We search 15 crystals of space group Amm2 for one with a minimum direct gap of 3.411 eV within 0.100 eV, calculating the minimum direct gap with PBE in VASP for one candidate at a time.

We collect the formation energy of the candidates, taken from earlier calculations, in the following table.

| candidate | formation energy (eV/atom) |
|---|---|
| RbNa2S3 | −0.8202 |
| KNa2S3 | −0.8499 |
| Al2B2PN3 | −0.4289 |
| MgCdSn2S4 | −0.6041 |
| CsLaZr2O6 | −3.1548 |
| MgCd2PbO4 | −1.3310 |
| CsNa2S3 | −0.8014 |
| Al4As3P | −0.5173 |
| NaLaZr2O6 | −3.1823 |
| Mg2ZnHgO4 | −1.6806 |
| Ag4SeS | −0.0659 |
| Sr2ZrHfO6 | −3.3255 |
| Al3InP4 | −0.5125 |
| Al3GaSbAs2P | −0.3748 |
| Cd4SeS3 | −0.6254 |

Earlier results for crystals of space group Amm2 show that those with a higher formation energy mostly have a smaller minimum direct gap, and this trend guides the choice among the candidates. Starting with NaLaZr2O6, we find a minimum direct gap of 3.783 eV. This is too high, so we turn to a crystal with a higher formation energy: CsLaZr2O6, with −3.1548 eV/atom, gives 3.417 eV. This crystal meets the requirement, and no further candidates need checking.